### Workflow record: band gap of Al2O3 (R-3c) controlled by pressure

This search looked for the pressure that brought the band gap of Al2O3 (R-3c) to 6.32 eV, with a tolerance of 0.02 eV, using PBE+D3 in CP2K. Runs were possible only at the following settings: 0, 1.5, 3 and 6 GPa.

At 3 GPa, the first run gave 6.17 eV. As the value fell short of the target and one run could not show the direction, a second run was made at 0 GPa. It returned 6.02 eV. A straight line through the last two runs reached the target at about 6.0 GPa. The nearest setting available was 6 GPa, which gave 6.32 eV. The result lay close enough to the target of 6.32 eV, so the search stopped here.